Tuning the volume per atom of Ta2NbCo9 (P4/mmm) by strain along [110] under uniaxial stress

The aim is to find the strain along [110] under uniaxial stress that brings the volume per atom of Ta2NbCo9 (P4/mmm) to 12.133 Å³, within 0.009 Å³. Each run is a PBE calculation in GPAW. For reference, the available settings are -1.5, -0.75, 0, +0.75 and +1.5 %, and no others.

Starting at 0 %, the calculation gives 12.038 Å³. It is known that stretching a crystal usually gives it more volume. With the current value too low, the next setting to try is +0.75 %, which yields 12.083 Å³. A linear estimate from the last two runs puts the target near +1.58 %. The closest setting that can be used is +1.5 %, and it gives 12.129 Å³. With this, the target of 12.133 Å³ is reached within the tolerance, and no further runs are needed.